This entry tracks a search over pressure for Zr3HfSe8 (P-4m2). The target is a change in volume per atom of -1.6 % within 0.1 %, and each run uses LDA in the unnamed plane-wave code. Runs can be done at 0.5, 1, 1.5 and 2 GPa only.

A first run is made at 2 GPa and gives -2.1 %.

Undershoot on run one, taken at the limit of the settings. Moving inward to 1 GPa, the value is -1.1 %.

The target should fall at about 1.50 GPa, going by a straight line through the last two runs. 1.5 GPa is the nearest available choice and gives -1.6 %.

This meets the tolerance. Search finished.